Task: find the biaxial strain in the (010) plane that gives Ba2SiO4 (Pnma) a minimum direct gap of 4.906 eV, within 0.010 eV. The answer comes from PBE+D4 calculations done in CP2K 2026.2. The structures come from an earlier relaxation with PBEsol. The available settings are -1.5, -0.75, 0, +0.75 and +1.5 %, and no others can be run.

The search starts at 0 %. The result is 4.988 eV.

The result is too high, but a single run does not show the direction. The next run, at -1.5 %, gives 5.091 eV.

A linear estimate from the last two runs points to about +1.19 %. The closest setting on offer is +1.5 %. It gives 4.882 eV.

The results at 0 % and +1.5 % bracket the target. The next run is at +0.75 %, in between, and gives 4.946 eV.

Among the available settings, none hits the target. The results for +0.75 % and +1.5 % bracket 4.906 eV, and these two settings are neighbours. The better of them is +1.5 %, with 4.882 eV. By linear interpolation, the target would be reached at roughly +1.22 %.